The aim of this experiment is to find the biaxial strain in its plane at which Sb2Te2S (single layer) has a mean nearest-neighbour distance of 2.912 Å, with a tolerance of 0.001 Å. The runs use PBE+D2 in Quantum ESPRESSO. The possible settings for a run are limited to 0, +0.75, +1.5 and +2.25 %, so the answer has to be found among these values.

Run 1 is made at 0 %. It gives 2.899 Å. The value so far is too low. Since stretching a crystal usually moves its atoms apart, the next run moves to +0.75 %, which gives 2.905 Å. Assuming a straight-line dependence through the last two runs, the target would be met at about +1.63 %. At +1.5 %, the nearest available setting, the result is 2.911 Å. The result lies close enough to the target of 2.912 Å, and the search stops after three runs.